### Share of Al replaced by B required for a target lattice parameter a in AlAs (zinc blende)

Search over share of Al replaced by B for AlAs (zinc blende). Goal: lattice parameter a 5.443 Å ± 0.050 Å. Each run uses PBEsol in GPAW 26.7.0. The available settings are limited to 0, 25, 75 and 100 %.

Run 1 at 0 % yields 5.685 Å. Run one sat at the edge of the available settings and came out too high. With one side left to search, 75 % is next. Result: 5.026 Å. From a straight line through the two latest results, the target is expected near 28 %. At 25 %, the nearest setting available, the result is 5.466 Å. The target is 5.443 Å, and this result is within tolerance. The search ends after three runs.